Using rev-vdW-DF2 in CP2K, we calculate the formation energy of 9 crystals that contain tellurium one by one until one reaches -1.45 eV/atom, within 0.04 eV/atom. The mean atomic mass of each candidate is already known and is listed in the table below.

```
candidate            mean atomic mass (u)
Re4Te7S (Cm)                       139.17
TiMoTe2Se2 (P3m1)                   92.83
ScGe2SbTe5 (R3m)                   105.55
HfMoTe3S (P3m1)                    114.88
ZrTeSe (P6_3mc)                     99.27
Sc4Te3Se3 (P2/m)                    79.95
NaLiSc2Te4 (P4/mmm)                 78.78
GeBiSbTe4 (Pm)                     130.54
Ga2Ge2Te5 (R3m)                    102.52
```

To choose among the candidates, we use what earlier results for crystals that contain tellurium show: a higher mean atomic mass mostly comes with a higher formation energy.

The first candidate is GeBiSbTe4, with a formation energy of -0.16 eV/atom.

Since the result lies above the target, we turn to a crystal with a lower mean atomic mass. This is Sc4Te3Se3, at 79.95 u, and it gives -1.45 eV/atom.

This crystal meets the target of -1.45 eV/atom, and the search stops after two runs.